A target density among crystals that contain selenium

Here the target is a density of 8.13 g/cm³, within 0.10 g/cm³. There are 11 crystals that contain selenium to choose from. We work through them one at a time with PET-OMAD-S in UPET 0.3.1. The known values of mean atomic mass for the candidates are as follows.

| candidate | mean atomic mass (u) |
|---|---|
| KAu3Se2 (P-3m1) | 131.32 |
| Zr3HfSe8 (P1) | 90.33 |
| BaTaSe2 (P-6m2) | 119.06 |
| Ga2Se3 (Cc) | 75.27 |
| GaInSe2 (Pmn2_1) | 85.62 |
| GePbSeS (R3m) | 97.72 |
| Ba4Se3S (Pm-3m) | 102.29 |
| BiSb3Te4Se2 (Cm) | 124.26 |
| Sc4Te3Se3 (Pm) | 79.95 |
| Hg3Te2Se (P3m1) | 155.99 |
| Ta4InTe4Se4 (F-43m) | 128.07 |

Earlier results for crystals that contain selenium show a pattern. Those with a higher mean atomic mass mostly have a higher density. This guides our choice.

First up is Zr3HfSe8, with a result of 6.71 g/cm³. Too low. The next candidate should have a higher mean atomic mass. We take BaTaSe2 (119.06 u), which gives 7.54 g/cm³. Drawing a straight line through the last two results suggests a mean atomic mass of about 139.48 u. Next is KAu3Se2, which comes nearest with 131.32 u. It returns 8.17 g/cm³. The search ends here. This crystal is the one.